Target: a cohesive energy of 3.817 eV/atom, within 0.090 eV/atom, among 10 crystals of three elements. Each candidate is calculated separately with RPA@HF in VASP 6.6.1. Before these calculations, the structures had been relaxed with r2SCAN+D3(BJ).

The candidates, with their mean atomic mass, which is known already:

\begin{tabular}{lr}
\hline
candidate & mean atomic mass (u) \\
\hline
BiTeI (P3m1) & 154.49 \\
SbTeI (P3m1) & 125.42 \\
SnSeS (P2/m) & 76.58 \\
AsTeI (P3m1) & 109.81 \\
Si2TeS3 (Cm) & 46.66 \\
SiTeS (Ima2) & 62.58 \\
CSO (R3m) & 20.02 \\
PTeI (P3m1) & 95.16 \\
SiSeS (P2/m) & 46.37 \\
SeCO (R3m) & 35.66 \\
\hline
\end{tabular}

Among crystals of three elements, a higher mean atomic mass has mostly gone with a lower cohesive energy in earlier results, so the search uses that as a guide.

The first run is for SiTeS: 3.365 eV/atom.

Too low. Going to a lower mean atomic mass, I picked SiSeS (46.37 u), which gives 3.519 eV/atom.

The result is below the target, so the next candidate should have a lower mean atomic mass. SeCO has 35.66 u and comes out at 4.122 eV/atom.

Nothing found after three runs. The goal was 3.817 eV/atom, and the results point to a mean atomic mass somewhere between 35.66 u and 46.37 u. No candidate left to try sits in that range. The nearest value came from SiSeS, with 3.519 eV/atom.